A hunt through sheets that contain magnesium for a given effective electron mass

This search runs through 8 sheets that contain magnesium, one r2SCAN+D3(BJ) calculation in VASP 6.6.1 at a time, until an effective electron mass of 0.80 mₑ, within 0.04 mₑ, turns up. The following table collects the minimum direct gap of each candidate, as known from earlier calculations.

| candidate | form | minimum direct gap (eV) |
|---|---|---|
| MgSn5O6 | single layer | 3.1 |
| MgH2O2 | 2 layers | 4.1 |
| MgCdH4O4 | single layer | 3.3 |
| MgCd2Cl6 | 2 layers | 4.7 |
| MgZnI4 | single layer | 2.8 |
| MgMn2O8 | single layer | 2.1 |
| MgI2 | 3 layers | 4.6 |
| MgCl2 | 4 layers | 6.7 |

In earlier results for sheets that contain magnesium, candidates whose minimum direct gap is larger mostly have an effective electron mass that is smaller. This guides which one the search tries.

The search starts with MgCl2. Its effective electron mass is 0.36 mₑ. The result falls short. The next candidate, MgCd2Cl6, has a smaller minimum direct gap of 4.7 eV and yields 0.44 mₑ. To raise the value, we try MgH2O2, with a minimum direct gap of 4.1 eV, which is smaller. It returns 0.82 mₑ. The result meets the target of 0.80 mₑ, so this crystal is the answer.